This search covers 8 films that contain antimony. The goal is a surface energy of 0.98 J/m² within 0.03 J/m², and candidates are calculated one after another using MACE-MPA-0+D3(BJ) in MACE.

From earlier calculations, the mean nearest-neighbour distance of each candidate is already known:

```
candidate         crystal structure    film  mean nearest-neighbour distance (Å)
Al2Ga3Sb5(100)                I-4m2   6.6 Å                                2.630
Li2TaSbO6(11-20)                R-3  10.3 Å                                1.934
LaSbO4(010)                    Pbcn  19.4 Å                                2.044
GaInSb2(11-20)                  R3m   6.7 Å                                2.687
In2SbAs(11-20)                  R3m   4.5 Å                                2.667
Na3Sb(10-10)               P6_3/mmc   9.2 Å                                2.947
CdSb(001)                      Pbca  17.1 Å                                2.808
Ga3SbP2(010)                   Imm2  12.2 Å                                2.391
```

In earlier results for films that contain antimony, candidates with a larger mean nearest-neighbour distance mostly showed a lower surface energy. That trend guides the selection here.

Run 1: LaSbO4(010), giving 1.33 J/m².

That is above the target, so the next candidate should have a larger mean nearest-neighbour distance: Ga3SbP2(010), whose mean nearest-neighbour distance is 2.391 Å. It gives 1.00 J/m².

That meets the requirement, and this crystal is the one the search was after. The search took two runs.